This memo describes a search for the strain along [111] under uniaxial stress at which PbSe (rock salt) has a band gap of 0.755 eV, with a tolerance of 0.010 eV. The calculations use mBJ in VASP 6.6.1. All crystal structures had been relaxed with PBE before the present calculations were made. Calculations are available only at the following settings: -3, -2, -1 and 0 %.

At 0 %, the initial run gives 1.020 eV.
The opening run was placed at the end of the range and returned a value above the target. This leaves candidate settings on one side only. The run at -1 % follows and yields 0.931 eV.
The linear estimate based on the last two runs is approximately -3.0 %. The closest setting that can be used is -3 %, and it yields 0.755 eV.
The result agrees with the target of 0.755 eV within the tolerance, so no further runs are needed.

All runs discussed in the preceding text are summarized in the table below, in order of execution.

| strain (%) | band gap (eV) |
|---|---|
| 0 | 1.020 |
| -1 | 0.931 |
| -3 | 0.755 |